## Selecting from crystals that contain lithium on the basis of formation energy

The aim is to identify, from 14 crystals that contain lithium, a crystal whose formation energy equals −2.4819 eV/atom with a tolerance of 0.1000 eV/atom. Candidates are calculated one after another with r2SCAN in the unnamed plane-wave code. For each candidate, the volume per atom is already available from earlier calculations and is reported below.

```
candidate     structure  volume per atom (Å³)
LiCuO            I4/mmm                 11.22
Li2ScAlO4         P-3m1                 11.11
RbLiTa2O6           R32                 12.47
Li6WGeS8          P-42m                 26.80
LiAgS            I4/mmm                 22.63
Li2ZnAl           F-43m                 14.72
LiTa2HO6             R3                  9.62
LiCd3        Cu3Au type                 20.00
Li5Sn2             R-3m                 18.05
Li7Sn2             Cmmm                 17.71
NaLiTe2            P3m1                 29.14
LiF           rock salt                  7.94
LiSbSe2            Cmme                 23.23
Sr2Li2SeSF2        P4mm                 18.27
```

In the case of crystals that contain lithium, earlier work shows that a larger volume per atom is largely associated with a higher formation energy, and the search is steered accordingly. For the first candidate, LiCuO, the calculated formation energy is −1.3038 eV/atom. With the value too high, a smaller volume per atom is sought, and LiF (7.94 Å³) is selected. It returns −3.1725 eV/atom. From a linear estimate through the last two points, the target should lie at a volume per atom of approximately 9.15 Å³. We therefore calculate LiTa2HO6 (9.62 Å³), the nearest remaining candidate, obtaining −2.5089 eV/atom. This crystal therefore meets the criterion of −2.4819 eV/atom, and the search concludes after three runs.